A bulk modulus of 184 GPa, with a tolerance of 6 GPa, is to be found among 13 crystals of space group P-4m2. Each candidate is calculated separately with PBE in the unnamed plane-wave code. The following table lists the previously calculated mean nearest-neighbour distance of each candidate.

```
candidate,mean nearest-neighbour distance (Å)
In2SbAs,2.762
Li2MnCoP2,2.354
ZnCuO2,1.985
Ge3Sn,2.567
AlGa3Sb4,2.691
SiSn3,2.716
NbSiC2,1.974
Ga6BiSb5,2.703
Cd2TeSe,2.745
Cd2PbP2,2.800
SiGe2Sn,2.516
AlGa3P4,2.383
TiSiC2,1.950
```

Previous results on crystals of space group P-4m2 were used as a guide. For these, a larger mean nearest-neighbour distance has mostly been accompanied by a lower bulk modulus.

1. Starting with SiGe2Sn, a value of 57 GPa is found.
2. To bring the result up, TiSiC2 was tried, having a smaller mean nearest-neighbour distance of 1.950 Å. It gives 180 GPa.

The search therefore stops here, since this is the crystal that was sought.